For LaGa2 (P6/mmm), the density depends on the biaxial strain in the (0001) plane. We look for the setting that gives 6.691 g/cm³, within 0.008 g/cm³, using revPBE+D3(BJ) in CP2K 2026.2. Runs can only be made at -0.5, 0, +0.5 and +1 %.

At 0 %, the starting point, the value comes out as 6.669 g/cm³. Here the result is too low. Since stretching a crystal usually lowers its density, we can tell where to look rather than guess. The next run uses -0.5 %, and it yields 6.711 g/cm³. No setting gives a result within the tolerance. The target, 6.691 g/cm³, lies between the results for the neighbours -0.5 % and 0 %. The closer of these is -0.5 %, at 6.711 g/cm³. If we interpolate linearly, the target would be reached at about -0.26 %.